### Matching a target volume per atom within crystals of space group F-43m that contain tellurium

Goal: one of 10 crystals of space group F-43m that contain tellurium with a volume per atom of 26.84 Å³, within 0.60 Å³. Candidates are calculated singly with PBE in VASP 6.6.1.

For every candidate, the mean atomic mass is known in advance and given below.

| candidate | mean atomic mass (u) |
|---|---|
| SnTeS | 93 |
| MgIn4CdTe8 | 115 |
| TaTeS | 114 |
| Ta4InTe4Se4 | 128 |
| SrLaAgTeO6 | 56 |
| NaSrLaTeO6 | 47 |
| Ta4GaTe4Se4 | 125 |
| Ta4AlTe4Se4 | 121 |
| V4AlTe8 | 96 |
| MoTeS | 85 |

Among crystals of space group F-43m that contain tellurium, a higher mean atomic mass has mostly gone with a larger volume per atom in earlier results, and this guides my choice.

My first run is for MgIn4CdTe8, and the result is 34.26 Å³.

The result is above the target. Next is MoTeS, with a lower mean atomic mass of 85 u, which gives 22.90 Å³.

From the last two results, a linear estimate puts the target at a mean atomic mass of about 95 u. Among the remaining crystals, V4AlTe8 is closest with 96 u. It gives 26.47 Å³.

The result lies within the tolerance, so this crystal is the one sought.